Problem: among 9 crystals with the rock-salt structure, find one with an effective electron mass within 0.01 mₑ of 0.40 mₑ. Method: WC, in ABINIT 10.8.3, calculating one candidate after another.

The table below lists the minimum direct gap for each candidate, taken from earlier calculations.

| candidate | minimum direct gap (eV) |
|---|---|
| RbBr | 4.3 |
| KBr | 4.4 |
| MgO | 4.6 |
| NaCl | 5.0 |
| CsF | 5.7 |
| LiCl | 6.3 |
| NaBr | 4.0 |
| InCl | 1.0 |
| TlCl | 2.1 |

Among crystals with the rock-salt structure, a larger minimum direct gap mostly goes with a larger effective electron mass, according to earlier results. This helps us choose the next candidate.

A calculation for LiCl comes first and yields 0.46 mₑ. Too high. We therefore choose MgO, whose minimum direct gap is smaller (4.6 eV), and find 0.34 mₑ. A straight line through the last two results puts the target at a minimum direct gap of about 5.4 eV. Of the remaining crystals, CsF comes nearest (5.7 eV), and it gives 0.40 mₑ. The result fits the target of 0.40 mₑ, so this is the crystal we wanted. In all, the search took three runs.